The aim is a lattice parameter c of 10.9437 Å for AlH3 (R-3c), within 0.0400 Å. The pressure required is searched for with revPBE+D3(BJ) in GPAW 26.7.0. Calculations are available for 0, 5, 10, 15 and 20 GPa only.

The first calculation, at 0 GPa, results in 11.6669 Å.

The result is too high, and pressure usually shortens the lattice parameters. The next setting is therefore 5 GPa, for which 11.4461 Å is obtained.

From the last two runs, a straight line suggests about 16.4 GPa. The closest setting available is 15 GPa, which yields 11.0987 Å.

Linear estimation from the last two results gives about 19.5 GPa. At 20 GPa, the nearest setting available, 10.9539 Å is obtained.

The target of 10.9437 Å is met within the tolerance, and the search is stopped.